**Screening crystals of the CsCl type for a target net spin moment per atom**

Which of 8 crystals of the CsCl type has a net spin moment per atom of 0.561 μB, within 0.050 μB? We calculate the net spin moment per atom one candidate at a time with PW91 in SIESTA.

For each candidate, the volume per atom is already known from earlier calculations:

```
candidate  volume per atom (Å³)
FePt                       14.5
FeCo                       11.6
MnZn                       13.3
CoPt                       13.7
FeNi                       11.7
TiAg                       17.6
FePd                       14.2
TiAu                       17.5
```

Earlier results for crystals of the CsCl type show that those with a larger volume per atom mostly have a smaller net spin moment per atom, which guides our choice among them. The first candidate is FeNi, with a net spin moment per atom of 1.785 μB. To bring the value down, the search moves to a larger volume per atom and takes TiAg (17.6 Å³), which gives 0.544 μB. This is the crystal we were after, which completes the search.